Task: find the biaxial strain in the (0001) plane that gives Ga6TeSe3S2 (P321) a minimum direct gap of 1.19 eV, within 0.06 eV. The answer comes from PBE+D3(BJ) calculations done in VASP 6.6.1. Only -3.6, -2.4, -1.2 and 0 % are possible as settings for the runs.

Starting at 0 %, the calculation gives 1.00 eV. The result of the first run, taken at an end of the available settings, is too low. This leaves the settings on one side only. With -2.4 %, the calculation gives 1.59 eV.

By a linear estimate from the last two runs, the target lies at about -0.8 %. The next run uses the nearest setting, -1.2 %, and gives 1.29 eV. No available setting meets the target. The neighbouring settings -1.2 % and 0 % give results on either side of 1.19 eV, but both miss the tolerance. Closest is -1.2 %, at 1.29 eV. Linear interpolation puts the target at about -0.8 %.